Which share of Zn replaced by Cu gives Zn4SiSn3P8 (C2) a density of states near the Fermi level of 0.445 states/eV per atom, to within 0.009 states/eV per atom? Calculations with r2SCAN in VASP are used to find out. Consider only 25, 50, 75 and 100 %, since runs at any other setting are not possible here.

At 50 %, the calculation yields 0.366 states/eV per atom.

The first value lies below the target. A second run at 100 % is needed to find the direction, and it yields 0.443 states/eV per atom. The target is met at 100 %, where the calculation gives 0.443 states/eV per atom. This required two runs.